A search among cadmium-doped crystals for a given maximum gap near the Fermi level

The question is which of the 8 cadmium-doped crystals reaches a maximum gap near the Fermi level of 0.42 eV within 0.02 eV. Each candidate gets its own calculation with PBE+D3(BJ) in GPAW.

The candidates and their changes in volume per atom from earlier calculations are listed in the table.

| candidate | crystal structure | defect | change in volume (%) |
|---|---|---|---|
| In2SeS | P6_3mc | Cd-doped, cell of 32 atoms | -0.4 |
| PbBi2Sb2Te7 | P3m1 | Cd-doped, cell of 36 atoms | -0.7 |
| Sb2SeSI2 | Pmn2_1 | Cd-doped, cell of 24 atoms | -0.2 |
| Ga2TeSe | P3m1 | Cd-doped, cell of 32 atoms | -0.4 |
| Ga3Te2Se | C2/m | Cd-doped, cell of 36 atoms | -0.1 |
| Ga3InSe4 | P3m1 | Cd-doped, cell of 48 atoms | -1.0 |
| GaInSeS | R3m | Cd-doped, cell of 28 atoms | -1.0 |
| Ga2SeS | P3m1 | Cd-doped, cell of 32 atoms | 0.0 |

Earlier results on cadmium-doped crystals give a trend. Where the change in volume per atom is larger, the maximum gap near the Fermi level is mostly larger. The choice of candidate follows it.

First comes Cd-doped Sb2SeSI2, with a maximum gap near the Fermi level of 1.45 eV. The value is too high. So the next pick is Cd-doped Ga3InSe4, whose change in volume per atom is smaller, at -1.0 %. It gives 0.34 eV. The value is too low. So the next pick is Cd-doped PbBi2Sb2Te7, whose change in volume per atom is larger, at -0.7 %. It gives 0.39 eV. This is below the target. A candidate with a larger change in volume per atom is needed, and Cd-doped In2SeS (-0.4 %) is chosen. It gives 0.41 eV. This crystal meets the target of 0.42 eV. The search stops here.